**Dependence of the effective electron mass of ScTaSi2O8 (I-4m2) on the strain along [001] under uniaxial stress**

At which strain along [001] under uniaxial stress does the effective electron mass of ScTaSi2O8 (I-4m2) come to 1.662 mₑ, within 0.010 mₑ? I answered this with calculations using PBE in CP2K. Only -2, -1, 0, +1 and +2 % can be used as settings.

The first run, at 0 %, gives 1.762 mₑ. The value is too high. Since one run alone does not indicate the direction, I tried −1 % next and obtained 1.824 mₑ. A linear estimate from the last two points gives about +1.6 %, so I chose the nearest available setting, +2 %. This yields 1.656 mₑ. The value is within the tolerance, so the search was complete after three runs.

All runs discussed above are listed in the table that follows, from first to last.

| strain (%) | electron mass (mₑ) |
|---|---|
| 0 | 1.762 |
| −1 | 1.824 |
| 2 | 1.656 |